### Finding the strain along [100] under uniaxial stress that gives Si4GeSn2C5 (Pm) the wanted uniaxial stress

The target was a uniaxial stress of 1.49 GPa for Si4GeSn2C5 (Pm), with a tolerance of 0.30 GPa, and the setting to find was the strain along [100] under uniaxial stress. All runs used PBE in VASP. Runs were possible at -1, -0.5, +0.5 and +1 % and at no other settings.

The first run, at -0.5 %, gave -1.31 GPa.

The result so far was too low, and more stretching needs more tensile stress. That pointed to +1 % as the next setting, which gave 2.57 GPa.

From a linear estimate based on the last two runs, the target lay at about +0.58 %. I used +0.5 %, the nearest setting available, and got 1.30 GPa.

That was within the tolerance of the target, so the search stopped there.

For reference, these were all the runs, in the order they were done:

```json
[
  {"strain (%)": -0.5, "uniaxial stress (GPa)": -1.31},
  {"strain (%)": 1, "uniaxial stress (GPa)": 2.57},
  {"strain (%)": 0.5, "uniaxial stress (GPa)": 1.30}
]
```